We look for the strain along [0001] under uniaxial stress that brings the band gap of AlGaIn2O6 (P-6m2) to 1.652 eV within 0.005 eV, calculating with PBE in Quantum ESPRESSO. Within this protocol, a run can be made at each of 0, +1, +2 and +3 %, and at no setting outside this list.

The first run, at +2 %, gives 1.618 eV.

The result falls short of the target. With only one run the direction is unclear, so 0 % is tried as a second point and gives 1.683 eV.

The last two runs, joined by a straight line, point to roughly +1.0 %. The closest setting that can be used is +1 %, and it yields 1.651 eV.

The deviation from the target is now within the tolerance. The search therefore ends after three runs.

The following table gathers the runs described so far, listed in the sequence in which they were performed.

| strain (%) | band gap (eV) |
|---|---|
| 2 | 1.618 |
| 0 | 1.683 |
| 1 | 1.651 |